The goal was to find, among 10 crystals that contain phosphorus, a crystal with a longitudinal speed of sound of 5.8 km/s, give or take 0.1 km/s. Candidates were calculated one by one with PBEsol in VASP 6.6.1.

Earlier calculations had already given the volume per atom of each candidate, as listed below.

```
candidate  structure  volume per atom (Å³)
GaIn4P5         Imm2                  24.3
Cd2SiSnP4        I-4                  23.0
CdSiP2         I-42d                  20.9
Al2BAs2P       I-4m2                  18.9
Ga2InP3         Imm2                  21.7
B3PN2          I-4m2                   7.6
Ga4As3P         Amm2                  22.0
Al2SbP          Pmm2                  24.5
Ga4SbAs2P      I-42m                  23.3
YZnAgP2         P3m1                  18.7
```

For crystals that contain phosphorus, earlier results suggested that a larger volume per atom usually meant a lower longitudinal speed of sound, so the search followed that lead.

Ga2InP3 was calculated first. Its longitudinal speed of sound came to 5.6 km/s. Too low, and the search moved to a smaller volume per atom, choosing CdSiP2 (20.9 Å³), which gave 5.8 km/s. This crystal met the target, and the search ended there.